### Which of the crystals that contain molybdenum reaches a given transverse speed of sound

Which of 14 crystals that contain molybdenum has a transverse speed of sound of 3.938 km/s, within 0.080 km/s? This is answered by calculating the transverse speed of sound of one candidate at a time, with r2SCAN in the unnamed plane-wave code. The table below lists the volume per atom of each candidate, taken from earlier calculations.

| candidate | volume per atom (Å³) |
|---|---|
| TaWMo2 (Heusler) | 16.16 |
| TiMoN2 (P6_3/mmc) | 9.80 |
| MoAs (NiAs type) | 16.17 |
| TiTaAlMo (P4mm) | 16.37 |
| WMo2Si6 (C222) | 13.31 |
| Mo3Si (Pm-3n) | 14.57 |
| Zr3MoN4 (P-6m2) | 11.49 |
| PtIrWMo (Pmm2) | 14.97 |
| VMo3N4 (P-6m2) | 9.69 |
| TiNbRuMo (F-43m) | 15.57 |
| PtWMo2 (P4/mmm) | 15.45 |
| TaMo2N3 (P-62m) | 10.32 |
| Hf3MoN4 (P-6m2) | 11.19 |
| WMo3N4 (P-6m2) | 10.01 |

Within crystals that contain molybdenum, previous results show an opposite trend between the two properties: as the volume per atom increases, the transverse speed of sound mostly decreases. The next candidate is chosen with this in mind.

The search begins with MoAs, which gives 3.728 km/s. To bring the result up, the search picks a crystal with a smaller volume per atom: PtWMo2 (15.45 Å³). It gives 2.829 km/s. The result for PtWMo2 moved away from the target, against the rule of thumb. So the volume per atom is not all that counts, and the search continues. To bring the result up, the search picks a crystal with a smaller volume per atom: Zr3MoN4 (11.49 Å³). It gives 4.087 km/s. That is above the target. The next candidate therefore has a larger volume per atom: WMo2Si6, at 13.31 Å³, which gives 4.685 km/s. Contrary to the rule of thumb, WMo2Si6 moved the result away from the target. The volume per atom alone does not decide the outcome, and the search goes on. To bring the result down, the search picks a crystal with a larger volume per atom: PtIrWMo (14.97 Å³). It gives 3.166 km/s. By a linear estimate from the last two results, the target corresponds to a volume per atom near 14.13 Å³. The closest remaining candidate is Mo3Si (14.57 Å³), which yields 3.957 km/s. The search stops here, since this crystal is the one that was looked for.